# Matching a target ionisation energy among films that contain niobium

The target was an ionisation energy of 6.27 eV, within 0.20 eV, among 8 films that contain niobium. Each candidate was calculated separately with HSE06@PBE in GPAW 26.7.0. The geometries used here came from an earlier relaxation with r2SCAN. The band gap of each candidate was known from earlier calculations and is listed in the table below.

| candidate | crystal structure | film | band gap (eV) |
|---|---|---|---|
| TaNbO5(010) | P2_1/m | 5.7 Å | 4.241 |
| MgTaNbO6(100) | P-42_1m | 9.5 Å | 4.841 |
| Nb2O5(110) | C2/m | 3.7 Å | 4.536 |
| NbAlO4(010) | Pbcn | 16.9 Å | 4.661 |
| LiNbO3(11-20) | R3c | 10.3 Å | 5.119 |
| NbRuSb(110) | half-Heusler | 8.7 Å | 0.501 |
| NbN(110) | I4_1md | 17.5 Å | 0.766 |
| YNbO4(001) | P2/c | 5.3 Å | 6.043 |

For films that contain niobium, earlier results showed that the ionisation energy was mostly higher where the band gap was larger. The search made use of this.

The search started with LiNbO3(11-20), for which the result was 8.16 eV. The result exceeded the target, and TaNbO5(010), whose band gap was 4.241 eV, was chosen for its smaller band gap. It gave 7.34 eV. This was too high, so a crystal with a smaller band gap came next: NbN(110), with 0.766 eV. It gave 3.01 eV. The search was stopped at this point. Judged by the results and by the rule behind the search, the crystal sought should have had a band gap from 0.766 eV to 4.241 eV. None of the untried candidates lay within these bounds. The closest value recorded, 7.34 eV, belonged to TaNbO5(010).